# Searching crystals of space group P2/m for a given effective hole mass

There are 10 crystals of space group P2/m to choose from. We look for one with an effective hole mass of 0.640 mₑ, within 0.070 mₑ, calculating one candidate at a time with PBEsol in Quantum ESPRESSO. Earlier calculations give the minimum direct gap of every candidate. These values are collected in the following table.

```
candidate    minimum direct gap (eV)
PtSnO4                         0.898
RbYMg4As4                      0.826
HfCd4SiO8                      1.235
Na3Li3I2Cl4                    2.956
Zn2GaAgO4                      0.940
TiSi3O8                        1.185
Y3Sc2InN6                      0.489
Ti3GeO8                        1.589
YAl5N6                         1.845
AgAu7O4                        0.724
```

Earlier work on crystals of space group P2/m shows a common tendency. Those with the larger minimum direct gap mostly also have the larger effective hole mass. The next candidate is chosen with this in mind.

A first calculation for AgAu7O4 gives an effective hole mass of 0.285 mₑ.

This is too low, so a crystal with a larger minimum direct gap comes next. It is Zn2GaAgO4, with a minimum direct gap of 0.940 eV, and it gives 0.593 mₑ.

The result falls within the tolerance around the target. This crystal is therefore the one looked for, found after two runs.